### Finding the share of Al replaced by B that gives AlN (wurtzite) a set lattice parameter a

GPAW 26.7.0 calculations with PBEsol guide the search. The target is a lattice parameter a of 2.741 Å for AlN (wurtzite), within 0.030 Å. We vary the share of Al replaced by B. We restrict the search to the settings we can compute, which are 0, 16.7, 66.7, 83.3 and 100 %.

We start at 100 %. The result is 2.540 Å. With the first run placed at the extreme end of the range and its result too low, the search could only move in one direction. 66.7 % was therefore tried next, giving 2.755 Å. We are within the tolerance now, and the search stops after two runs. An interpolation gives about 68.9 % for exactly 2.741 Å.